The question is which of 10 crystals of two elements has a band gap of 1.03 eV, within 0.08 eV. I answer it by calculating the candidates one after another with TM in VASP. The crystal structures used here had already been relaxed with HSE06+D3 before I ran these calculations. The following table lists the known mean atomic mass for each candidate.

| candidate | structure | mean atomic mass (u) |
|---|---|---|
| RuO4 | C2/c | 33.0 |
| GeI3 | R-3 | 113.3 |
| Sb2S3 | Pnma | 67.9 |
| CS14 | R-3m | 30.7 |
| SbS2 | C2/m | 62.0 |
| CO2 | R-3c | 14.7 |
| InSe | P6_3/mmc | 96.9 |
| GaSe | P-6m2 | 74.3 |
| In2Se3 | P-3m1 | 93.3 |
| MoS2 | P6_3/mmc | 53.4 |

Earlier results for crystals of two elements show that those with a higher mean atomic mass mostly have a smaller band gap, and I used this to guide my choice.

1. The first candidate is CS14, with a band gap of 2.64 eV.
2. Above target, so the next candidate is SbS2, with a higher mean atomic mass of 62.0 u. It gives 0.92 eV.
3. Drawing a straight line through the two latest results suggests a mean atomic mass of roughly 60.0 u. The closest remaining crystal is MoS2, at 53.4 u, which yields 0.98 eV.

This crystal is the one that matches the target of 1.03 eV, so the search is complete.